## Which pressure gives the wanted minimum optical phonon frequency for NiAs (NiAs type)

The minimum optical phonon frequency of NiAs (NiAs type) should come to 121.8 cm⁻¹, within 1.0 cm⁻¹. The question is which pressure achieves this. Runs with PET-MAD-S 1.6 in UPET are used to find out. Only 0, 2.5, 5 and 10 GPa can be used. Other settings are not available for runs.

The opening run uses 0 GPa. It yields 113.6 cm⁻¹. The first run used the setting at one end of the range. Its value was too low. Only settings on one side remain. The next run uses 5 GPa. It gives 128.2 cm⁻¹. A straight line through the last two runs reaches the target at about 2.8 GPa. The nearest available setting is 2.5 GPa. It gives 121.1 cm⁻¹. This is within the tolerance. The search ends.